## Reaching a set minimum direct gap in HfSiO4 (I4_1/amd) by adjusting the thickness of a film with (110) faces

At which thickness of a film with (110) faces does the minimum direct gap of HfSiO4 (I4_1/amd) come to 4.19 eV, within 0.03 eV? Calculations with revPBE in SIESTA 5.4.2 answer this. These calculations start from structures that had already been relaxed with PBEsol. At present, the runs are limited to 4.7, 7, 9.3 and 11.6 Å.

The search opens with a run at 9.3 Å, which gives 4.61 eV. One run cannot show the direction, and this one came out too high. The next run, at 7 Å, gives 4.41 eV. The last step went the right way but not far enough, so the next run goes further, to 4.7 Å. It gives 4.17 eV. With the target of 4.19 eV met within the tolerance, the search ends.